Among 9 sheets that contain antimony, I wanted to find one with an electron affinity of 4.532 eV, allowing 0.020 eV. Rather than calculating all of them, I computed the electron affinity with r2SCAN+D4 in VASP for one candidate after another. I begin with the mean nearest-neighbour distance of the candidates, known from earlier calculations and given in the table below.

```
candidate             form  mean nearest-neighbour distance (Å)
Sb2AsPS8      single layer                                2.156
BiSbTe3           2 layers                                3.059
Sb2Te2Se          2 layers                                2.984
Sb2Se3            2 layers                                2.828
Sb2S3             2 layers                                2.703
Sb2Te3        single layer                                3.029
Sb2TeSe2          3 layers                                2.875
Bi2Sb2Te3Se3  single layer                                2.897
Sb2AsPSe8     single layer                                2.316
```

Earlier results for sheets that contain antimony show that those with a larger mean nearest-neighbour distance mostly have a smaller electron affinity. I use this to guide the choice of the next candidate.

The search starts with Sb2TeSe2. Its electron affinity is 4.674 eV. This is too high, so I turned to a crystal with a larger mean nearest-neighbour distance: Sb2Te3, whose mean nearest-neighbour distance is 3.029 Å. It gives 4.178 eV. From the last two results, a linear estimate gives a mean nearest-neighbour distance of about 2.919 Å for the target. The candidate left with the closest mean nearest-neighbour distance is Bi2Sb2Te3Se3 (2.897 Å), and it gives 4.541 eV. I stop here, since this crystal meets the target of 4.532 eV.